## Matching a required minimum direct gap within a set of crystals that contain cadmium

Among 11 crystals that contain cadmium, a crystal with a minimum direct gap of 0.7 eV (tolerance 0.1 eV) was sought. Each candidate was calculated in turn with revTPSS in VASP. Structural relaxation had been done separately, with PBEsol.

The mean atomic mass of each candidate was already known and is listed below.

```
candidate    structure  mean atomic mass (u)
ZnCd5S6           P3m1                    68
Zn2Cd3Se2S3        R3m                    72
Cd2TeSe             Cm                   108
Ca5CdO6             Cm                    34
Cd2TeSe          P-4m2                   108
MgCdF4            Cmmm                    35
Cd2PI             P3m1                    96
Zn3Cd2Se2S3        R3m                    68
MgZnCd2O4           Pm                    47
In2CdSe4         P-42m                    94
SrCd2As2         P-3m1                    92
```

Previous results for crystals that contain cadmium had shown that a higher mean atomic mass was mostly accompanied by a smaller minimum direct gap, and the next pick was based on this.

MgCdF4 was calculated first. Its minimum direct gap came out at 4.6 eV. Since the value exceeded the target, Cd2TeSe (P-4m2) was chosen for its higher mean atomic mass of 108 u. The result was 0.7 eV. With 0.7 eV, Cd2TeSe (P-4m2) was within tolerance, and the search ended after two runs.